The task is to pick from 13 crystals of three elements the one whose band gap is 1.30 eV, to within 0.10 eV. Each candidate in turn is calculated with WC, using GPAW. All crystal structures had been relaxed with PBEsol before these calculations. The table gives the known mean atomic mass of each candidate.

```
candidate,mean atomic mass (u)
CsCuBr3 (P6_3/mmc),87.23
GaCo4Ru3 (P4/mmm),76.08
PbZrO3 (cubic perovskite),69.28
GaMo2C (P6_3/mmc),68.41
InAsO4 (P3_121),42.29
ZnBe2N2 (P-3m1),22.28
GeSnO4 (Pmn2_1),42.56
MgGeO3 (R-3),28.99
Si3SnO8 (R3m),27.58
Al6AsP5 (Pm),32.64
CdGeAs2 (Aem2),83.72
Si2SnO6 (C222),30.10
Cu5Au3Sn8 (Pm),116.14
```

In crystals of three elements, a higher mean atomic mass tends to come with a smaller band gap. Earlier results show this, and it steers the next pick.

First comes CdGeAs2, with a result of 0.00 eV. That is too low. So we take a crystal with a lower mean atomic mass: GaMo2C, at 68.41 u. It gives 0.00 eV. This lies below the target. We move to a lower mean atomic mass and pick GeSnO4 (42.56 u). It gives 0.96 eV. A linear estimate from the last two points gives a mean atomic mass of about 33.40 u. Of those left, Al6AsP5 comes nearest, with 32.64 u. It gives 1.26 eV. So this crystal is the one. The search took four runs.